For Mg2ZnO3 (P-3m1) we search for the share of Mg replaced by Cd that gives a lattice parameter c of 7.9576 Å within 0.0300 Å. Each run is a PBEsol calculation in the unnamed plane-wave code. Runs are possible only at 0, 25, 50, 75 and 100 %.

A first calculation at 0 % yields 7.3066 Å. The first run sat at one end of the available range and came out too low, so only settings on one side remain. The next run uses 25 % and gives 7.5142 Å.

The linear estimate from the two latest results is about 78 %. At 75 %, the nearest available setting, the result is 7.8396 Å. A linear estimate from the last two runs points to about 93 %. We run at the closest available setting, 100 %, and get 7.9493 Å. The result lies within the tolerance, and we stop the search at this point.